I search 11 crystals of four elements for a mean nearest-neighbour distance of 2.126 Å ± 0.040 Å, calculating one candidate after another with WC in SIESTA. Each candidate's mean atomic mass is known in advance. The table gives it.

| candidate | mean atomic mass (u) |
|---|---|
| Ca6Sb2AsN (Fm-3m) | 57 |
| Sc2SiGeO7 (Cm) | 28 |
| Hf4Sn2CN (P-3m1) | 122 |
| Mg4In8SbAs3 (Cm) | 85 |
| SrZr2SnO6 (Cmmm) | 48 |
| Y6ZnSiN8 (Pm) | 46 |
| GaIn2Cu3O6 (C2/m) | 49 |
| BaZr2SnO6 (Amm2) | 53 |
| GaSb2AsP2 (P3m1) | 75 |
| Cs2KGaCl6 (F-43m) | 59 |
| Y2SiGeO7 (Cm) | 36 |

I rely on a trend from earlier results for crystals of four elements: those whose mean atomic mass is higher mostly have a mean nearest-neighbour distance that is larger.

Starting with Mg4In8SbAs3, I obtain 2.787 Å.

Above the target, so the next candidate should have a lower mean atomic mass. Y2SiGeO7, at 36 u, gives 1.792 Å.

A straight line through the last two results puts the target at a mean atomic mass of about 52 u. Of those left, BaZr2SnO6 comes nearest (53 u), and it gives 2.144 Å.

That puts it within the tolerance of the target, so this is the crystal sought, found after three runs.